Selecting from gold-doped crystals by substitution energy

The candidates are 15 gold-doped crystals. The goal is a substitution energy of −1.3 eV, within 0.1 eV. Each candidate is calculated separately with PBEsol in VASP.

The following table lists the change in volume per atom of each candidate. These values come from earlier calculations.

\begin{tabular}{lrrr}
\hline
candidate & crystal structure & defect & change in volume (\%) \\
\hline
Rh & fcc & Au-doped, cell of 27 atoms & 0.9 \\
CdSnSb2 & I-42d & Au-doped, +0.75\% biaxial strain in the (001) plane, cell of 32 atoms & -0.2 \\
Pd2Si & I4/mmm & Au-doped, +1.5\% biaxial strain in the (001) plane, cell of 24 atoms & 0.2 \\
ScAg & CsCl type & Au-doped, cell of 32 atoms & -0.1 \\
TiOs & CsCl type & Au-doped, cell of 32 atoms & 0.8 \\
MgAl7 & R-3m & Au-doped, cell of 32 atoms & -1.8 \\
CoCuBC & Amm2 & Au-doped, cell of 32 atoms & 6.0 \\
HfNi2Si2 & I4/mmm & Au-doped, cell of 25 atoms & 2.5 \\
Al2PtRu & Heusler & Au-doped, cell of 32 atoms & 0.7 \\
Cs2PtC2 & P-3m1 & Au-doped, cell of 30 atoms & 0.9 \\
CdCuAgSiTe4 & I-4 & Au-doped, cell of 40 atoms & -1.0 \\
Cr2NiO4 & spinel & Au-doped, cell of 28 atoms & 3.3 \\
HfNi5 & F-43m & Au-doped, cell of 24 atoms & 1.7 \\
Al2CoO4 & spinel & Au-doped, cell of 28 atoms & 3.1 \\
FeNi6Pt & Fm-3m & Au-doped, cell of 32 atoms & 0.4 \\
\hline
\end{tabular}

Among gold-doped crystals, a larger change in volume per atom mostly goes with a higher substitution energy. The search uses this to choose the next candidate.

The search starts with Au-doped TiOs. The result is 1.5 eV. The result lies above the target. The search moves to a smaller change in volume per atom. The next candidate is Au-doped MgAl7, with −1.8 %. It yields −1.4 eV. Its result matches the target of −1.3 eV within the tolerance. This crystal is the one sought.